In this example we search 13 crystals that contain palladium for one with a volume per atom of 13.52 Å³, within 0.30 Å³. Each candidate's volume per atom is calculated in turn with SevenNet-l3i5 in SevenNet 0.13.0.

The following table gives the mean atomic mass of each candidate. These values are already known.

```
candidate              mean atomic mass (u)
CoPdSO (R3m)                           53.4
CoNiPd2Si4 (P4mm)                      55.4
InAu2Pd (P3m1)                        153.8
NdPdBi (half-Heusler)                 153.2
TiV3Pd4Si4 (Pm)                        61.6
FePd3 (Cu3Au type)                     93.8
Ni2PdPt (C2/m)                        104.7
MnCoNi3Pd3 (P-4m2)                     76.2
Hf2PdH2 (I4/mmm)                       93.1
CoPdSi (P6_3/mmc)                      64.5
Co3Pd (P-6m2)                          70.8
ZnNiAgPd (Cm)                          84.6
Ag2PdSiO4 (I-4m2)                      51.8
```

A helpful pattern from earlier results on crystals that contain palladium is that a higher mean atomic mass usually comes with a larger volume per atom. We follow it when choosing.

The first candidate is Hf2PdH2. Its volume per atom comes out as 12.66 Å³.

Too low. Following the rule of thumb, we move to a higher mean atomic mass and try Ni2PdPt (104.7 u), which gives 13.52 Å³.

The result is near enough to 13.52 Å³, and this crystal is the one we wanted.